Target: a density of 5.36 g/cm³ ± 0.01 g/cm³ for VB2 (P6/mmm). The setting varied is biaxial strain in the (0001) plane, and each run is an r2SCAN calculation in VASP. The available settings are limited to -2.4, -1.6, -0.8 and 0 %.

Starting at 0 %, the value obtained is 5.17 g/cm³.

It is known that stretching a crystal usually lowers its density. As the value at this point was too low, -1.6 % was chosen next and returned 5.29 g/cm³.

On a straight-line estimate the target falls at about -2.53 %, so the next run is at the nearest setting, -2.4 %. It gives 5.36 g/cm³.

The value is accepted, being within the tolerance, and the search ends.